Finding the biaxial strain in the (110) plane that gives Ta6SiGe (Pm-3) a desired density

At which biaxial strain in the (110) plane does the density of Ta6SiGe (Pm-3) come to 14.28 g/cm³, within a tolerance of 0.01 g/cm³? To answer this, a series of SevenNet-0 calculations was run in SevenNet 0.13.0. Calculations are available only at -1, -0.5, 0, +0.5 and +1 %, so the answer can be given only in terms of these settings.

Starting at 0 %, the first run returns 14.41 g/cm³.

The value obtained so far is too high, and since stretching a crystal usually lowers its density, the next run was placed at +0.5 %, which gave 14.35 g/cm³.

A linear estimate based on the last two runs puts the target near +1.08 %. Since the closest setting available is +1 %, the run is made there, with a result of 14.28 g/cm³.

This lies within the tolerance of the target, and the search therefore ends here.

All of the calculations mentioned in this section are gathered in the following table, which preserves the order in which they were made.

| strain (%) | density (g/cm³) |
|---|---|
| 0 | 14.41 |
| 0.5 | 14.35 |
| 1 | 14.28 |